Among 9 films that contain tellurium, the aim is to find one whose ionisation energy equals 5.228 eV to within 0.020 eV. Candidates are calculated one after another with PBEsol in GPAW 26.7.0. Earlier calculations give the band gap of each candidate, listed in the following table.

```
candidate,crystal structure,film,band gap (eV)
MgZnCdTe3(10-10),P6_3mc,3.9 Å,2.02
GaTlTe2(101),I4/mcm,7.9 Å,0.81
GaCuTe2(110),I-42d,6.4 Å,0.22
AgSbTe2(11-20),R-3m,4.3 Å,0.64
AlCuTe2(11-20),P3m1,4.2 Å,1.76
InCuTeS(11-20),R3m,4.2 Å,1.13
Sc2GeTe4(100),I-4m2,5.9 Å,0.65
Zn3TeSeS(100),Imm2,4.0 Å,1.92
Ge4TeSeS2(010),Cm,4.0 Å,0.94
```

Among films that contain tellurium, a larger band gap mostly goes with a higher ionisation energy, according to earlier results. The search makes use of this.

1. Starting with Sc2GeTe4(100), the ionisation energy is found to be 4.938 eV.
2. Too low a value calls for a larger band gap, so InCuTeS(11-20) (1.13 eV) follows. It gives 5.117 eV.
3. The result lies below the target. The search therefore moves to AlCuTe2(11-20), whose band gap is larger at 1.76 eV, and obtains 5.228 eV.

The crystal therefore meets the requirement, and no further candidate is examined.